**Selection of crystals that contain indium by elastic constant C11**

Starting from 13 crystals that contain indium, candidates were calculated one by one with PBEsol in VASP to find one with an elastic constant C11 of 103.67 GPa, within 10.00 GPa.

Values of the formation energy were available from earlier calculations for all candidates. They are collected in the table below.

| candidate | structure | formation energy (eV/atom) |
|---|---|---|
| Ga3InP4 | P-4m2 | -0.335 |
| Al5InN6 | P4/mmm | -1.020 |
| ScAl2InN4 | R3m | -1.060 |
| SrIn2H2 | P-3m1 | -0.317 |
| Y2InN3 | P-3m1 | -1.221 |
| Al3In2As2P3 | R3m | -0.370 |
| InAg3 | Cu3Au type | -0.061 |
| InAuPd | half-Heusler | -0.115 |
| InCuTe2 | I-42d | -0.225 |
| Al2InSb3 | I-4m2 | -0.090 |
| Al2GaIn3Sb6 | P-4m2 | -0.076 |
| AlInSe3 | R3c | -0.622 |
| CuInS2 | P-4m2 | -0.511 |

Earlier results for crystals that contain indium showed that those with a higher formation energy mostly had a lower elastic constant C11. This guided the choice of candidates. First, Al2GaIn3Sb6 was calculated, giving 85.80 GPa. The value fell short of the target, so the search moved to a lower formation energy, taking InAuPd (-0.115 eV/atom). It gave 102.69 GPa. The value was within the tolerance, so this crystal was taken as the result of the search.